Which of 11 crystals of two elements has a Fermi velocity of 4.0 ×10⁵ m/s, within 0.2 ×10⁵ m/s? The Fermi velocity is calculated for one candidate at a time with PBEsol in FLEUR MaX-R8.1. Before these calculations, the structures were relaxed with PBE+D3(BJ). Known values of mean atomic mass for all candidates:

```
candidate  structure  mean atomic mass (u)
TiSe2      CdI2 type                    69
VSe2       CdI2 type                    70
ZrTe2      CdI2 type                   115
InN          WC type                    64
BiSe       rock salt                   144
NbS2             R3m                    52
TiS2       CdI2 type                    37
NbS2       CdI2 type                    52
CuCl2       fluorite                    45
MoN          WC type                    55
PtSe2      CdI2 type                   118
```

Among crystals of two elements, a higher mean atomic mass has mostly gone with a higher Fermi velocity in earlier results, and the search uses this.

TiSe2 is calculated first and gives 4.3 ×10⁵ m/s. Since the value exceeds the target, we pick InN, with a lower mean atomic mass of 64 u. Its result is 4.0 ×10⁵ m/s. With this result, the crystal fits the target of 4.0 ×10⁵ m/s, and no further candidates are needed. The search took two runs.